# Crystals of space group Pmm2 screened for a wanted density

This section identifies which of 14 crystals of space group Pmm2 has a density of 4.89 g/cm³, within 0.20 g/cm³. We calculated candidates one by one with r2SCAN in VASP. The mean atomic mass of each candidate is known and given in the table.

| candidate | mean atomic mass (u) |
|---|---|
| HfTi2VO8 | 37.76 |
| RhIr | 147.56 |
| NiIrSiGe | 87.91 |
| In4B4As3P5 | 55.13 |
| Ni3CuAg2Sn2 | 86.60 |
| VWSiC | 68.72 |
| TiTaSi2 | 71.25 |
| Hg8Te6SeS | 155.08 |
| Cd4Se3S | 89.83 |
| Al3InAsP3 | 45.45 |
| CaSn2PbO6 | 58.07 |
| AlInSbAs | 84.62 |
| NiAg5Sn2 | 104.43 |
| ZrNbSiGe | 71.21 |

We guided the choice by a trend seen in earlier results for crystals of space group Pmm2. Those with a higher mean atomic mass mostly show a higher density. For Al3InAsP3, the first candidate, the density is 3.39 g/cm³. To raise the result, we chose CaSn2PbO6, whose mean atomic mass is higher (58.07 u). This gives 7.14 g/cm³. A straight line through the last two results puts the target at a mean atomic mass of about 50.50 u. Of the remaining candidates, In4B4As3P5 comes nearest (55.13 u). It gives 4.89 g/cm³. The result is within the tolerance, so the search ends with this crystal after three runs.